# Selecting among crystals of three elements by effective electron mass

The search covers 8 crystals of three elements for an effective electron mass of 0.552 mₑ ± 0.020 mₑ. Each candidate is calculated separately with revPBE+D3(BJ) in Quantum ESPRESSO. Crystal structures were relaxed beforehand with PBE+D3(BJ). The minimum direct gap of each candidate is known from earlier calculations and is listed below.

```
candidate  structure  minimum direct gap (eV)
Al4PN3         P-6m2                     0.35
MgGeO2          P4mm                     2.12
HgPbS2           R3m                     1.17
In4Se3S         P3m1                     0.45
BiSBr           Pnma                     2.05
HgPbSe2          R3m                     0.75
Al4Se3S         P3m1                     2.28
MgPbO2          P4mm                     2.46
```

Earlier results for crystals of three elements show that those with a larger minimum direct gap mostly have a larger effective electron mass. This guides the choice of the next candidate.

1. The search starts with Al4PN3: effective electron mass is 0.090 mₑ.
2. The value is too low. BiSBr, whose minimum direct gap is larger at 2.05 eV, gives 0.389 mₑ.
3. To raise the value, MgPbO2 (minimum direct gap 2.46 eV, so larger) is tried: 0.560 mₑ.

With this result inside the tolerance, this crystal is the answer. The search ends.